Pressure and the lattice parameter c of CaCuO2 (P4/mmm)

For CaCuO2 (P4/mmm), we look for the pressure at which the lattice parameter c equals 2.931 Å within a tolerance of 0.010 Å. The answer is found by running PBEsol calculations in VASP 6.6.1 at several settings. Calculations in this data set can be run only at 0, 5, 10 and 20 GPa, and no intermediate settings are available.

At 0 GPa, the starting point, the calculation yields 3.154 Å. The value so far was too high, and since pressure usually shortens the lattice parameters, the search moved to 5 GPa, which gave 3.086 Å. Drawing a straight line through the two most recent results puts the target at about 16.4 GPa. The closest setting that can be used is 20 GPa, which gives 2.935 Å. This meets the target of 2.931 Å within the tolerance, and the search stopped after three runs in total.

All of the runs discussed so far are collected in the following table, in the order in which they were made.

```json
[
  {"pressure (GPa)": 0, "c (Å)": 3.154},
  {"pressure (GPa)": 5, "c (Å)": 3.086},
  {"pressure (GPa)": 20, "c (Å)": 2.935}
]
```